Which biaxial strain in the (110) plane brings the strain normal to the plane of In2Ge2O7 (Fd-3m) to -0.542 %, give or take 0.100 %? Runs with PBE in the unnamed code settle it. The available runs cover -1, -0.5, +0.5 and +1 % and nothing in between.

A first run at -0.5 % returns 0.490 %. So far the result is too high, and a crystal that is stretched in a plane usually gets thinner across it. That points the search toward +0.5 %, where the value becomes -0.484 %. With the target reached within the tolerance, no further runs are needed. In total the search took two runs.